Biaxial strain in the (0001) plane as a handle on the minimum direct gap of Cu3BiS3 (R-3)

The goal is a minimum direct gap of 0.74 eV, within 0.02 eV, for Cu3BiS3 (R-3). The setting to adjust is the biaxial strain in the (0001) plane, and each run uses PBEsol in GPAW 26.7.0. For this exercise, the available settings are limited to -1.6, -0.8, 0, +0.8 and +1.6 %.

At +0.8 %, the first run gives 0.56 eV.

The value is too low. One run alone does not tell the direction, so we try 0 % next and get 0.65 eV.

From a linear estimate based on the last two runs, the target lies near -0.80 %. The closest setting we can use is -0.8 %, giving 0.74 eV.

Since this is within the tolerance, no further runs are needed. In total the search took three runs.

In the table that follows, the runs described above are given in the same order as they were run.

<table>
<tr><th>strain (%)</th><th>minimum direct gap (eV)</th></tr>
<tr><td>0.8</td><td>0.56</td></tr>
<tr><td>0</td><td>0.65</td></tr>
<tr><td>-0.8</td><td>0.74</td></tr>
</table>